We search among 16 crystals that contain yttrium for one with a shear modulus of 57.42 GPa. A difference of 3.00 GPa is allowed. Each candidate is calculated in turn with SevenNet-l3i5+D3(BJ) in SevenNet.

We already have the volume per atom for all candidates from earlier calculations. They are listed below.

\begin{tabular}{lr}
\hline
candidate & volume per atom (Å³) \\
\hline
LaY3I4O4 (I4mm) & 24.17 \\
LaLu2YO6 (Pm) & 13.75 \\
Y2AlN3 (Immm) & 12.59 \\
YTaBr7F (P1) & 31.48 \\
YAl2Ga2InN6 (C2) & 12.81 \\
YGaIn4N6 (P3) & 15.27 \\
Y4Hf3TiO14 (R-3m) & 12.72 \\
La3YO6 (Pm) & 15.59 \\
YInO3 (R32) & 13.88 \\
Y3AlO6 (R3) & 12.73 \\
YSc2In2N5 (R3m) & 12.53 \\
Y2HfTiO7 (Imma) & 12.41 \\
Gd3YSc4O12 (Pm) & 12.46 \\
YAl3O6 (R3) & 9.69 \\
YAlN2 (P-6m2) & 13.91 \\
YBe2N2Cl (P-6m2) & 11.60 \\
\hline
\end{tabular}

Earlier results for crystals that contain yttrium show a pattern. Those with a larger volume per atom mostly have a lower shear modulus. We use this to choose the next candidate.

We begin with Y4Hf3TiO14 and obtain 93.51 GPa.

Too high. We need a larger volume per atom, so we take YGaIn4N6 (15.27 Å³). It gives 47.32 GPa.

A linear estimate through the two most recent results gives a volume per atom of about 14.71 Å³. Of the candidates still available, YAlN2 lies nearest at 13.91 Å³, and its result is 46.00 GPa.

The result for YAlN2 moved away from the target, against the rule of thumb. So the volume per atom is not all that counts. We continue the search. As the result is too low, Y3AlO6 is taken next, its volume per atom of 12.73 Å³ being smaller. The calculation gives 65.49 GPa.

The result is too high. A crystal with a larger volume per atom should help. We choose YInO3, at 13.88 Å³, and get 55.72 GPa.

The result is close enough to 57.42 GPa, and the search stops here.